We determine the biaxial strain in the (0001) plane for which the volume per atom of HfZn3Ga3 (R-3m) equals 17.93 Å³ within 0.02 Å³, and we do so by running HSE06 calculations in the unnamed plane-wave code. We can only run the calculations at -1.5, -1, -0.5 and 0 %.

The search starts at -1.5 %, where the result is 17.79 Å³. The current value is too low, and stretching a crystal usually gives it more volume. The next setting is therefore -1 %. It returns 17.94 Å³. The result falls within the tolerance, so no further run is needed. By interpolation between the runs, the value of exactly 17.93 Å³ corresponds to about -1.033 %.